# ZnO (zinc blende): the strain along [111] under uniaxial stress required for a given volume per atom

It was to be found at which strain along [111] under uniaxial stress the volume per atom of ZnO (zinc blende) comes to 11.78 Å³, within 0.01 Å³. For this, calculations were run with PBEsol in GPAW. Only -3, -1.5, 0, +1.5 and +3 % are available as settings for these runs.

A value of 11.64 Å³ was obtained from the first run, at -3 %. So far the value is too low. The next setting, 0 %, was picked on the side indicated by the fact that stretching a crystal usually gives it more volume, and it gave 11.78 Å³. This agrees with the target of 11.78 Å³ within the tolerance. In total, two runs were made.